The aim is to find the biaxial strain in the (110) plane at which BP (zinc blende) has a mean nearest-neighbour distance of 1.965 Å, within 0.001 Å. Each run is a PET-OMAD-S calculation in UPET. Runs can only be done at -0.75, 0, +0.75 and +1.5 %.

A first run at 0 % gives 1.957 Å.

So far the result is too low. It is known that stretching a crystal usually moves its atoms apart. This points to +1.5 % as the next setting, which gives 1.965 Å. This is within the tolerance. The search is complete.